Which pressure gives Se2C (Pa-3) a band gap of 1.84 eV, within 0.02 eV? Calculations with rVV10, carried out in the unnamed code, settle this. Runs can be carried out at 0, 0.5, 1, 1.5 and 2 GPa, and at no other setting.

The initial run is made at 0 GPa and gives 2.14 eV. The opening run, at an outermost setting, returned a value above the target. All remaining candidates lie on one side of it. The search continues with 1 GPa, which gives 1.97 eV. The value moved toward the target but did not reach it. A run further along, at 1.5 GPa, gives 1.90 eV. A straight line through the last two runs reaches the target at about 1.93 GPa. The nearest available setting is 2 GPa, which gives 1.84 eV. This meets the target of 1.84 eV within the tolerance. Four runs were needed in total.